## The volume per atom of InMo6S8 (R-3) as a function of biaxial strain in the (0001) plane

This brief looks for the biaxial strain in the (0001) plane at which InMo6S8 (R-3) has a volume per atom of 18.40 Å³, to within 0.02 Å³. The calculations use r2SCAN and are run with the unnamed code. For reference, the available settings are -2.25, -1.5, -0.75 and 0 %, and no others.

Starting at 0 %, the calculation gives 18.57 Å³. A value that is too high calls for a change of setting, and stretching a crystal usually gives it more volume. The next choice is -1.5 %, with a result of 18.28 Å³. From the last two runs, a linear estimate gives roughly -0.88 %. The next run is at -0.75 %, the nearest available setting, with a result of 18.41 Å³. With 18.41 Å³ at -0.75 %, the target is met.